The objective is a volume per atom of 26.77 Å³ for AlInAs2 (P-4m2), to within 0.04 Å³, by adjusting the biaxial strain in the (001) plane. Each run is a PBE calculation in GPAW 26.7.0. Calculations are available only at the following settings: 0, +1, +2 and +3 %.

The search begins at 0 %, which gives 26.27 Å³. The value so far is too low. Since stretching a crystal usually gives it more volume, the next run uses +2 %, which gives 26.77 Å³. The result is close enough to the target, and the search stops after two runs.